Among 13 crystals of space group I4_1/amd that contain oxygen, one with an effective electron mass of 0.740 mₑ, within 0.090 mₑ, is sought. The effective electron mass is obtained with PBE in VASP 6.6.1, one candidate per run.

Earlier calculations give the minimum direct gap for every candidate, as shown in the following table.

\begin{tabular}{lr}
\hline
candidate & minimum direct gap (eV) \\
\hline
CaCu2O2 & 1.6 \\
YBiO4 & 0.8 \\
CsReO4 & 4.1 \\
ZrO2 & 4.1 \\
Cu2PbO2 & 1.0 \\
MgWO4 & 4.5 \\
TaGaO4 & 3.6 \\
ZrTiO4 & 3.4 \\
BiVO4 & 2.6 \\
HfO2 & 4.7 \\
TiO2 & 2.4 \\
NbBO4 & 2.7 \\
ZnCr2O4 & 1.4 \\
\hline
\end{tabular}

To steer the search, the trend from earlier results for crystals of space group I4_1/amd that contain oxygen is used. Where the minimum direct gap is larger, the effective electron mass is mostly larger as well.

The first candidate is YBiO4, with an effective electron mass of 0.235 mₑ. The result is too low, so the next candidate has a larger minimum direct gap: ZnCr2O4, at 1.4 eV. It gives 0.920 mₑ. On a linear estimate, the target corresponds to a minimum direct gap of about 1.2 eV. Among the candidates not yet tried, Cu2PbO2 is closest with 1.0 eV. Its result is 0.370 mₑ. The search ends without a match. Judging from the results so far and the rule guiding the search, the wanted crystal should have a minimum direct gap between 1.0 eV and 1.4 eV, but none of the remaining candidates falls in that range. The closest result was that of ZnCr2O4, at 0.920 mₑ.